Goal: find among 9 crystals of space group R3m that contain arsenic one with a transverse speed of sound of 2.26 km/s within 0.04 km/s. Candidates are calculated one after another using PET-MAD-S 1.6+D3(BJ) in UPET 0.3.1. The volume per atom of each candidate is known from earlier calculations. The table below lists them.

```
candidate   volume per atom (Å³)
Ga5SbAs2P2                  22.5
Al4GaAsP4                   20.6
AlGa3TlAs5                  23.9
ZnInAsSe                    25.4
AlGa3Sb3As                  26.9
Al3GaAs3P                   21.9
Al3GaSbAs3                  24.1
AlIn6As7                    27.2
Al4SbAs3                    24.1
```

Guide for this search: among crystals of space group R3m that contain arsenic, those with a larger volume per atom mostly have a lower transverse speed of sound. This comes from earlier results.

Starting candidate: Al4GaAsP4, with 3.93 km/s. Too high. So the next pick has a larger volume per atom. AlIn6As7, with 27.2 Å³, gives 2.18 km/s. The two latest results on a straight line point to a volume per atom near 26.9 Å³. Of the remaining crystals, AlGa3Sb3As is closest, with 26.9 Å³. It gives 2.50 km/s. Search closed with no hit. Lower bound on volume per atom: 26.9 Å³. Upper bound: 27.2 Å³. Both come from the results so far and the rule behind the search. The untried candidates all lie outside these bounds. Nearest result: AlIn6As7, 2.18 km/s.